## Finding the strain along [1-100] under uniaxial stress that gives Al3Ga2As3P2 (R3m) a chosen band gap

The question was at which strain along [1-100] under uniaxial stress the band gap of Al3Ga2As3P2 (R3m) reached 1.01 eV, within 0.01 eV. We answered it with LDA calculations in CP2K. The crystal structures had been relaxed with PBEsol before these calculations. Runs were possible only at 0, +1, +2 and +3 %.

The first run was at 0 %. It gave 1.09 eV. The first run had used the setting at one end of the range. Its result was too high. Only settings on one side were left. The next was +1 %. It gave 1.01 eV. This was within the tolerance. The search stopped.